Target: a lattice parameter a of 5.7693 Å, within 0.0600 Å. Candidates: 9 crystals with the rock-salt structure. I calculate them one by one with PBE, in SIESTA 5.4.2.

The table gives the known mean atomic mass of every candidate.

| candidate | mean atomic mass (u) |
|---|---|
| YP | 60 |
| YSb | 105 |
| GeTe | 100 |
| ZrN | 53 |
| CdAs | 94 |
| ScN | 29 |
| MgSe | 52 |
| MnS | 43 |
| YN | 51 |

Previous results for crystals with the rock-salt structure link mean atomic mass and lattice parameter a. Those with a higher mean atomic mass mostly have a larger lattice parameter a, and I choose on that basis. Starting with MnS: 5.1378 Å. That is below the target. Next is YP, with a higher mean atomic mass of 60 u. Result: 5.6692 Å. Below target. The next choice is CdAs, with a higher mean atomic mass of 94 u, giving 5.6855 Å. Too low a result was obtained, and the next candidate, GeTe, was picked for its higher mean atomic mass of 100 u. Its result is 6.0637 Å. The search did not find the crystal. I expect its mean atomic mass to be between 94 u and 100 u, given the results so far and the rule that guided the search. No untried candidate lies in that window. The nearest was CdAs, at 5.6855 Å.